Take Ga8Se5S3 (P3m1). Which pressure gives it a lattice parameter c of 31.38 Å, to within 0.08 Å? We'll find out by running HSE06+D3 in VASP. We can't pick any setting we like. We can run at 0, 0.5, 1 and 2 GPa, and only there.

We start at 0.5 GPa. That gives 31.86 Å. Our value is too high. Because pressure usually shortens the lattice parameters, the next step is 1 GPa. It gives 31.41 Å. That is within the tolerance. We stop here.